At which pressure does the lattice parameter b of AlIn7As6P2 (Pm) reach 4.2451 Å within 0.0060 Å? Determined by calculations with PBE in VASP 6.6.1. Calculations can be run at 0, 2, 4 and 6 GPa and at no other settings.

First run at 6 GPa gives 4.1661 Å.

It is known that pressure usually shortens the lattice parameters. With the value too low, this favours 4 GPa, which gives 4.2025 Å.

By a straight line through the last two runs, the target lies at about 1.7 GPa. Run at 2 GPa, the nearest available: 4.2441 Å.

That matches 4.2451 Å within tolerance, and the search stops here, after three runs.

The runs described above, in order:

```
pressure (GPa)   b (Å)
6               4.1661
4               4.2025
2               4.2441
```